## Matching a desired mean nearest-neighbour distance within a set of crystals that contain indium

We want to find, among 10 crystals that contain indium, one whose mean nearest-neighbour distance is 2.7780 Å to within 0.0300 Å. Each candidate is calculated in turn with r2SCAN in the unnamed plane-wave code. The following table gives the known mean atomic mass for every candidate.

```json
[
  {"candidate": "GaInTeSe", "structure": "Ima2", "mean atomic mass (u)": 97.78},
  {"candidate": "NaInO", "structure": "P-42m", "mean atomic mass (u)": 51.27},
  {"candidate": "Sr2VInS6", "structure": "Pmm2", "mean atomic mass (u)": 53.34},
  {"candidate": "In7CuAu4", "structure": "P-43m", "mean atomic mass (u)": 137.93},
  {"candidate": "AlGaInN3", "structure": "I4mm", "mean atomic mass (u)": 42.26},
  {"candidate": "Ti3InN2", "structure": "P6_3/mmc", "mean atomic mass (u)": 47.74},
  {"candidate": "AlInP2", "structure": "R-3m", "mean atomic mass (u)": 50.94},
  {"candidate": "Al11InO17", "structure": "P6_3/mmc", "mean atomic mass (u)": 23.57},
  {"candidate": "AlGaIn3Sb5", "structure": "R3m", "mean atomic mass (u)": 105.00},
  {"candidate": "In2CdGeO6", "structure": "P-6m2", "mean atomic mass (u)": 51.07}
]
```

Earlier results help here. Among crystals that contain indium, those whose mean atomic mass is higher mostly have a mean nearest-neighbour distance that is larger, and this guides the choice. We begin with AlInP2, which gives 2.5947 Å. The value lies below the target, so the next candidate should have a higher mean atomic mass. We choose Sr2VInS6 (53.34 u) and obtain 2.4545 Å. With Sr2VInS6 the result moved away from the target, so the mean atomic mass does not account for everything. Since the result is too low, we move to GaInTeSe, whose mean atomic mass of 97.78 u is higher. Its result is 2.6943 Å. A linear estimate from the last two results suggests a mean atomic mass near 113.29 u. The closest remaining candidate is AlGaIn3Sb5, at 105.00 u, which yields 2.7408 Å. The result is too low. Following the rule of thumb, we pick In7CuAu4, which has a higher mean atomic mass of 137.93 u, and obtain 2.7825 Å. That settles the search: this crystal is the one that was looked for.